## Choice of the biaxial strain in the (001) plane for a wanted volume per atom in CuAg11Sn4 (Amm2)

For CuAg11Sn4 (Amm2), a volume per atom of 19.340 Å³ is wanted, within 0.020 Å³. The biaxial strain in the (001) plane that gives it is found from PET-OMat-S calculations in UPET. Runs are possible only at 0, +0.8, +1.6 and +2.4 %.

The starting point is +1.6 %. There, 19.274 Å³ is found. +2.4 % is chosen next. The reason is that the current value is too low and stretching a crystal usually gives it more volume. The run at +2.4 % gives 19.378 Å³. The target of 19.340 Å³ is bracketed by +1.6 % and +2.4 %. These settings are neighbours, so nothing lies between them. Neither result is within the tolerance. +2.4 % gives the closest value, 19.378 Å³. The estimate from a straight line between the two is about +2.11 %.